Finding the strain along [110] under uniaxial stress that sets the volume per atom of AlP (zinc blende)

We wish to know the strain along [110] under uniaxial stress at which the volume per atom of AlP (zinc blende) comes to 20.57 Å³, give or take 0.02 Å³. Calculations with PET-OMat-S+D3(BJ), carried out in UPET 0.3.1, will settle the question. The settings at which a run can be made are 0, +1.2, +2.4 and +3.6 %, and none besides.

The opening run is made at +2.4 %, and it returns 20.47 Å³. It is known that stretching a crystal usually gives it more volume. With the present result too low, that points us towards +3.6 %, and the calculation there gives 20.57 Å³. This lies within the tolerance, so we are finished after two runs.